Among 15 crystals that contain tellurium, one with a maximum zone-centre phonon frequency without LO shift of 197.7 cm⁻¹, within 9.0 cm⁻¹, was sought. Candidates were calculated one after another with PET-OMat-S in UPET 0.3.1. For reference, the candidates' mean nearest-neighbour distances from earlier calculations were as follows.

| candidate | structure | mean nearest-neighbour distance (Å) |
|---|---|---|
| Mg2Zn2TeSe3 | R3m | 2.56 |
| GeSb2Te2Se2 | I-4m2 | 2.90 |
| CuGeTe2 | P4/mmm | 2.87 |
| Zn2Hg6Te6SeS | R3m | 2.65 |
| MgPbTeSe | P3m1 | 2.75 |
| Hg4TeSeS2 | P-4m2 | 2.67 |
| InCuTe2 | R-3m | 2.87 |
| LiGa2CuTe4 | I-42m | 2.63 |
| Mg2Cd3TeSe4 | Cm | 2.65 |
| Ga4TeSeS2 | Pm | 2.41 |
| Cd3HgTe2Se2 | P3m1 | 2.75 |
| HgPb2Te2Se | I4/mmm | 2.85 |
| Hg3PbTe2Se2 | R3m | 3.00 |
| Sr2CdTeS6 | I4/m | 2.60 |
| Hg2TeS | P-4m2 | 2.70 |

Earlier data on crystals that contain tellurium linked a larger mean nearest-neighbour distance with a lower maximum zone-centre phonon frequency without LO shift in most cases. This relation, limited to crystals that contain tellurium, directed the search.

The first calculation, for Ga4TeSeS2, returned 340.9 cm⁻¹. Above target, so the search moved to a larger mean nearest-neighbour distance: Hg4TeSeS2 (2.67 Å) gave 218.8 cm⁻¹. The last two results, joined by a straight line, pointed to a mean nearest-neighbour distance of about 2.71 Å. Among the remaining crystals, Hg2TeS was closest at 2.70 Å, giving 193.7 cm⁻¹. With this result inside the tolerance, the crystal was identified and no further candidates were examined. The search used three runs.